Using UPET with PET-OMAD-S, we search for the biaxial strain in the (10-10) plane that brings the density of GaIn2N3 (P-3m1) to 7.96 g/cm³ within 0.01 g/cm³. The accessible settings are restricted to 0, +0.75, +1.5 and +2.25 %.

The search begins at +0.75 %, with a result of 8.12 g/cm³. +2.25 % is chosen next because the value is too high and stretching a crystal usually lowers its density. This run gives 7.96 g/cm³. The result is close enough to the target of 7.96 g/cm³, so no further runs are needed.